Target: a surface energy of 1.76 J/m² for YSc2In2N5 (C2/m), within 0.02 J/m². Variable: thickness of a film with (100) faces. Method: MACE-MPA-0 in MACE. The calculations can be done at 4.7, 9.5, 14.2 and 19 Å and at no other setting.

The first run is at 19 Å. It gives 1.46 J/m². The first run used a setting at one end of the range. Its result was too low. Only settings on one side remain. The next run uses 9.5 Å and gives 1.57 J/m². Go further in the same direction. At 4.7 Å, the result is 1.76 J/m². The tolerance is met. The search stops here.